Which of 9 crystals that contain zirconium has an effective electron mass of 0.32 mₑ, within 0.02 mₑ? We calculate the effective electron mass one candidate at a time with LDA in SIESTA 5.4.2.

Earlier calculations give the following values of minimum direct gap for the candidates:

| candidate | structure | minimum direct gap (eV) |
|---|---|---|
| ZrHfPb2O6 | R3m | 2.84 |
| Zr3HfS8 | P-43m | 0.72 |
| ZrNCl | R-3m | 2.06 |
| Zr2SN2 | P6_3/mmc | 1.54 |
| BaCaZr2O6 | I-42m | 3.71 |
| ZrIN | Pmmn | 1.04 |
| Zr3HfO8 | P-42m | 4.12 |
| Sr2ZrSnO6 | I4/m | 4.01 |
| ZrHf2S6 | R-3 | 1.30 |

The choice is guided by earlier results for crystals that contain zirconium, where a larger minimum direct gap mostly went along with a larger effective electron mass.

Candidate one: BaCaZr2O6. Result: 1.00 mₑ. The value is above the target. A smaller minimum direct gap is therefore sought, and Zr3HfS8 (0.72 eV) is calculated next, giving 0.31 mₑ. The result is close enough to 0.32 mₑ, so we have found the crystal we were after.